We look for the biaxial strain in the (001) plane at which K3Sb (Fm-3m) has a mean nearest-neighbour distance of 3.698 Å, within 0.002 Å, using r2SCAN in VASP. Only the settings 0, +1.2, +2.4 and +3.6 % are available for runs.

The first run, at 0 %, gives 3.662 Å. The value so far is too low. Since stretching a crystal usually moves its atoms apart, the next run uses +1.2 %, which gives 3.672 Å.

A straight line through the last two runs reaches the target at about +4.3 %. The nearest available setting is +3.6 %, which gives 3.698 Å. This meets the target of 3.698 Å within the tolerance, so no further runs are needed. In total the search took three runs.